To identify which of 15 crystals that contain lithium has a volume per atom of 26.5 Å³ within 0.9 Å³, we calculate the candidates one at a time with LDA in Quantum ESPRESSO.

The following table gives the mean atomic mass of each candidate, available before the search.

\begin{tabular}{lrr}
\hline
candidate & structure & mean atomic mass (u) \\
\hline
LiMg & CsCl type & 16 \\
Cs2LiSbI6 & P4/mmm & 116 \\
Li2PtSb & F-43m & 83 \\
RbLiSe & P4/nmm & 57 \\
NaLiZn3Te4 & F-43m & 82 \\
NaLiO & P6\_3/mmc & 15 \\
Li2CdPd & Heusler & 58 \\
LiIn & CsCl type & 61 \\
LiBr2F & P4/mmm & 46 \\
Li4I3Br & Pm-3m & 61 \\
LiTaO3 & R3c & 47 \\
NaLiNb2O6 & R3 & 31 \\
Li4IBr3 & Pm-3m & 49 \\
LiNbMnO4 & Imma & 31 \\
RbLiPb2Cl6 & P4/mmm & 72 \\
\hline
\end{tabular}

We rely on earlier results for crystals that contain lithium, in which a higher mean atomic mass mostly accompanies a larger volume per atom, to select among the candidates.

A first calculation for NaLiNb2O6 gives 11.0 Å³. Since the result is too low, the next candidate has a higher mean atomic mass. For NaLiZn3Te4 (82 u), we obtain 26.5 Å³. This crystal is the one sought, and the search ends.